### Log: screening crystals of space group Pmm2 by minimum direct gap

Using HSE06@PBE in GPAW, I compute the minimum direct gap of one candidate after another among 10 crystals of space group Pmm2 until one is at 6.3 eV to within 0.1 eV. I used structures relaxed beforehand with PBEsol. The mean atomic mass is already known for every candidate and is listed below.

<table>
<tr><th>candidate</th><th>mean atomic mass (u)</th></tr>
<tr><td>MgPbTeSe</td><td>110</td></tr>
<tr><td>Zr3HfO8</td><td>48</td></tr>
<tr><td>ZnCdSeS</td><td>72</td></tr>
<tr><td>BeCd2HgTe4</td><td>118</td></tr>
<tr><td>BeCd2HgSe4</td><td>94</td></tr>
<tr><td>BeCd2HgS4</td><td>70</td></tr>
<tr><td>Ba3CdSn4O12</td><td>60</td></tr>
<tr><td>ZrHfGe2O6</td><td>51</td></tr>
<tr><td>LiZr2BiSe6</td><td>87</td></tr>
<tr><td>AlGaIn2Sb4</td><td>102</td></tr>
</table>

From what I have seen before for crystals of space group Pmm2, the minimum direct gap tends to fall as the mean atomic mass rises. I pick candidates on that basis. The first candidate is ZnCdSeS, and its minimum direct gap comes out as 1.9 eV. Below target. Next candidate: Zr3HfO8, mean atomic mass 48 u, which is lower. It gives 6.3 eV. That matches 6.3 eV within tolerance, so I have my crystal.